### Which of the crystals that contain chromium reaches the target elastic constant C13

We ask which of 12 crystals that contain chromium has an elastic constant C13 of 31.89 GPa, within 4.00 GPa, and calculate the elastic constant C13 one candidate at a time with PET-OMat-S in UPET. The following table collects the volume per atom of the candidates, taken from earlier calculations.

```
candidate  structure  volume per atom (Å³)
Cr4Sn2CN       P-3m1                  13.0
VCrSiC           R3m                  11.1
VCr5Co4       P4/mmm                  11.7
TiCrSb         P-62m                  17.6
CrMoN2         P-3m1                   9.3
Sr2CrAuO4     P4/mmm                  15.1
HfCrN2        P4/mmm                  10.6
Cr2CoPd       P4/mmm                  12.2
CrSi2         P6_422                  11.9
Li2Cr3SO8       R-3m                  10.4
ZrTiCr2N4     P4/mmm                  10.1
ZnCrSe2         P3m1                  24.1
```

Among crystals that contain chromium, a larger volume per atom mostly goes with a lower elastic constant C13, according to earlier results. The search uses this to pick the next candidate.

Our first calculation, on ZrTiCr2N4, returns 83.08 GPa. The result exceeds the target. We therefore pick Cr4Sn2CN, whose volume per atom is larger at 13.0 Å³, and obtain 70.21 GPa. Since the value lies above the target, we choose a larger volume per atom and calculate Sr2CrAuO4 (15.1 Å³), which gives 30.06 GPa. This crystal is the one the search looks for, so it ends here.